# Screening of crystals that contain molybdenum for a given formation energy

Which of 9 crystals that contain molybdenum has a formation energy of -0.870 eV/atom, within 0.040 eV/atom? Candidates are run in turn with r2SCAN in VASP 6.6.1. For guidance, the mean atomic mass of each candidate is known and tabulated here.

| candidate | structure | mean atomic mass (u) |
|---|---|---|
| PtMoSi | half-Heusler | 106.37 |
| TaMo2Si5Ge | Cm | 65.10 |
| CsFeMo2O8 | P-3m1 | 42.39 |
| TiMo3 | R-3m | 83.93 |
| Ti3MoSi3Ge | Pmm2 | 49.55 |
| WMo3 | P2_1/m | 117.92 |
| NbMoN2 | P-31m | 54.22 |
| TaWMoP3 | Amm2 | 92.28 |
| Ti2WMoSi4 | Pmm2 | 60.98 |

Guiding rule, from earlier results for crystals that contain molybdenum: the mean atomic mass and the formation energy mostly rise together, so a higher mean atomic mass points to a higher formation energy. The search begins with TiMo3, for which the result is -0.099 eV/atom. The value exceeds the target. Next is Ti2WMoSi4, which has a lower mean atomic mass (60.98 u). Result: -0.283 eV/atom. Too high. Moving to a lower mean atomic mass, CsFeMo2O8 (42.39 u) is calculated and yields -2.128 eV/atom. Fitting a straight line to the last two results gives a mean atomic mass near 55.07 u. NbMoN2, with 54.22 u, is closest among those left and returns -0.868 eV/atom. That matches the target of -0.870 eV/atom, so this crystal is the one sought. The search is complete after four runs.